Which of 10 crystals of space group I-4 has a heat capacity at 300 K of 22.58 J/(K·mol of atoms), within 0.20 J/(K·mol of atoms)? To find out, I calculated the heat capacity at 300 K with PBEsol in VASP for one candidate after another.

Each candidate's mean nearest-neighbour distance is known from earlier calculations and is given in the following table.

| candidate | mean nearest-neighbour distance (Å) |
|---|---|
| Al2HgS4 | 2.304 |
| SrMo2PbO8 | 1.912 |
| AlGaAg2Te4 | 2.662 |
| Ba2WMoO8 | 1.940 |
| Al2CdTe4 | 2.661 |
| In2HgSe4 | 2.615 |
| ZnGa2Te4 | 2.635 |
| SrCaW2O8 | 1.915 |
| AlPSe4 | 2.259 |
| BaW2PbO8 | 1.941 |

Earlier results show that, among crystals of space group I-4, a larger mean nearest-neighbour distance mostly goes with a higher heat capacity at 300 K. This guided which candidate I tried next.

I started with SrMo2PbO8, whose heat capacity at 300 K came out as 19.77 J/(K·mol of atoms).

The result was below the target, so the next run was AlPSe4, with its larger mean nearest-neighbour distance of 2.259 Å. It gave 22.69 J/(K·mol of atoms).

AlPSe4 gives 22.69 J/(K·mol of atoms), close enough to 22.58 J/(K·mol of atoms). In total I needed two runs.